This search looks for the pressure that gives C (diamond) a change in volume per atom of -0.702 %, within 0.100 %. Each run is a calculation with SCC-DFTB in DFTB+. The calculations could be run only at 4, 8, 12 and 16 GPa.

At 12 GPa, the first calculation yields -2.099 %.

The value is too low. One run cannot tell us the direction, so we try 4 GPa next. The result is -0.733 %.

It lies within the tolerance of the target. No further run is needed.